Finding the uniaxial strain along z that gives PbO2 (rutile) a chosen volume per atom

Using PBEsol in the unnamed plane-wave code, we look for the uniaxial strain along z that brings the volume per atom of PbO2 (rutile) to 14.37 Å³, with a tolerance of 0.02 Å³. The available settings are limited to 0, +0.6, +1.2, +1.8, +2.4 and +3 %.

We start at 0 % and get 14.20 Å³.

Our current value is too low, and stretching a crystal usually gives it more volume. The search therefore moves to +0.6 %, which gives 14.29 Å³.

Drawing a straight line through the last two results, we expect the target near +1.13 %. We take the closest available setting, +1.2 %, and get 14.38 Å³.

The result falls within the tolerance, so the search is finished after three runs.